How the mean nearest-neighbour distance of Hf2NiCu (Amm2) depends on biaxial strain in the (001) plane: status of the search

The question for Hf2NiCu (Amm2) is at which biaxial strain in the (001) plane its mean nearest-neighbour distance reaches 2.642 Å, within 0.001 Å. I am answering it with PBE calculations in CP2K 2026.2. For this question I am limited to the settings -1, -0.5, 0, +0.5 and +1 %, and I cannot place runs between them.

At 0 % I get 2.650 Å.

The value so far was too high. Since stretching a crystal usually moves its atoms apart, I moved to −0.5 %, on the side this points to, and obtained 2.642 Å.

This result lies within the tolerance, and I ended the search at this point.